Which thickness of a film with (110) faces gives Ti2N (rutile) a work function of 3.835 eV, within 0.006 eV? This is determined with BEEF-vdW in VASP 6.6.1. Structures were relaxed beforehand with r2SCAN. Runs are possible only at the following settings: 3.5, 6.9, 10.4 and 13.9 Å.

The search starts at 13.9 Å, with a result of 3.706 eV. The result of the first run, made at an end of the range, is too low. Only settings on one side are left, and 10.4 Å comes next, giving 3.713 eV. The last step went the right way but not far enough. At 6.9 Å the result is 3.714 eV. The step moved toward the target but fell short. At 3.5 Å the result is 3.833 eV. That is close enough to the target, so the search stops here.

The runs, in the order in which they were carried out, are as follows.

```
thickness (Å)  work function (eV)
13.9                        3.706
10.4                        3.713
6.9                         3.714
3.5                         3.833
```